The task is to find, among 13 films that contain lanthanum, a crystal whose density of states near the Fermi level is 1.43 states/eV per atom within 0.04 states/eV per atom. We use PBEsol in the unnamed code and calculate one candidate after the other. The table below lists the mean nearest-neighbour distance for each candidate, taken from earlier calculations.

| candidate | crystal structure | film | mean nearest-neighbour distance (Å) |
|---|---|---|---|
| LaScSb(100) | I4/mmm | 6.7 Å | 3.0722 |
| LaRhSi3(100) | I4mm | 8.5 Å | 2.5077 |
| LiLaFe2Si2(100) | – | 8 Å, Li at the surface | 2.3575 |
| AcLaAg2(111) | – | 9 Å, Ag at the surface | 3.1900 |
| LaNi2P2(100) | I4/mmm | 4.0 Å | 2.3221 |
| Th3LaZn2(110) | Fmm2 | 7.3 Å | 2.9658 |
| La2Al2GaAs(010) | Imm2 | 4.3 Å | 2.6768 |
| La2GaIn(110) | P4/mmm | 8.0 Å | 3.1902 |
| LaInCu2(110) | Heusler | 7.2 Å | 2.7762 |
| La2Lu3(0001) | – | 13 Å, La at the surface | 3.3809 |
| LaYSe2(110) | – | 8 Å, Y at the surface | 2.8714 |
| Th8La2Al5(101) | – | 11 Å, La at the surface | 3.0325 |
| LaIrP(110) | I4_1md | 4.4 Å | 2.4427 |

Earlier results tell us something useful here: among films that contain lanthanum, the density of states near the Fermi level is mostly higher when the mean nearest-neighbour distance is larger. The choice of candidates follows this trend.

Our first run is for La2Al2GaAs(010), which gives 0.79 states/eV per atom. That is too low, so the next candidate should have a larger mean nearest-neighbour distance: AcLaAg2(111), with 3.1900 Å. It gives 1.44 states/eV per atom. The result is within the tolerance, and this crystal is the one the search was after.